Target: a Debye temperature of 503.42 K, within 20.00 K, among 12 crystals of three elements. Each candidate is calculated in turn with PET-OMat-S+D3(BJ) in UPET.

The candidates and their mean nearest-neighbour distance, taken from earlier calculations:

<table>
<tr><th>candidate</th><th>structure</th><th>mean nearest-neighbour distance (Å)</th></tr>
<tr><td>Cd6SeS5</td><td>P-62m</td><td>2.7084</td></tr>
<tr><td>YSc2N3</td><td>C2/m</td><td>2.2740</td></tr>
<tr><td>Y2InN3</td><td>Immm</td><td>2.3912</td></tr>
<tr><td>Cs5Sr2Sb3</td><td>I4/mmm</td><td>3.7042</td></tr>
<tr><td>Zn2TeSe</td><td>P3m1</td><td>2.5024</td></tr>
<tr><td>AlGa5Sb6</td><td>Cm</td><td>2.6545</td></tr>
<tr><td>Ga2InSb3</td><td>P6_3mc</td><td>2.6887</td></tr>
<tr><td>AlGa2As3</td><td>Cm</td><td>2.4562</td></tr>
<tr><td>Ga2InAs3</td><td>P3m1</td><td>2.4880</td></tr>
<tr><td>SiGeO4</td><td>Cmmm</td><td>1.8135</td></tr>
<tr><td>Al5B2P7</td><td>Imm2</td><td>2.1705</td></tr>
<tr><td>Nb3Al3N8</td><td>Pm</td><td>1.9028</td></tr>
</table>

Earlier results for crystals of three elements show that those with a larger mean nearest-neighbour distance mostly have a lower Debye temperature. This was used to guide the choice.

First candidate: AlGa5Sb6. Result: 256.37 K. The value lies below the target. A smaller mean nearest-neighbour distance is therefore sought, and Al5B2P7, at 2.1705 Å, gives 618.59 K. A linear estimate from the last two results places the target near a mean nearest-neighbour distance of 2.3244 Å. The closest remaining candidate, YSc2N3 at 2.2740 Å, gives 761.83 K. Contrary to the rule of thumb, the value for YSc2N3 lies further from the target. Evidently more than the mean nearest-neighbour distance matters. The search proceeds. To bring the result down, Zn2TeSe is calculated next, with a larger mean nearest-neighbour distance of 2.5024 Å. It gives 226.73 K. Linear estimate: a mean nearest-neighbour distance of about 2.3843 Å. Nearest remaining candidate: Y2InN3, at 2.3912 Å. Result: 517.16 K. This crystal matches the target, so the search is stopped. Total: five runs.